Search over biaxial strain in the (100) plane for a target density of TiPtSi (Pnma)

I wanted to find the biaxial strain in the (100) plane at which the density of TiPtSi (Pnma) reaches 9.871 g/cm³, within 0.020 g/cm³, using MACE-MPA-0 calculations in MACE. In this setup, runs are possible only at -2.4, -1.2, 0, +1.2 and +2.4 %.

I started at 0 % and obtained 9.976 g/cm³. So far the result is too high. It is known that stretching a crystal usually lowers its density. On that basis I continued with +1.2 %, which gave 9.858 g/cm³. The result lies within the tolerance of the target, so no further runs are needed.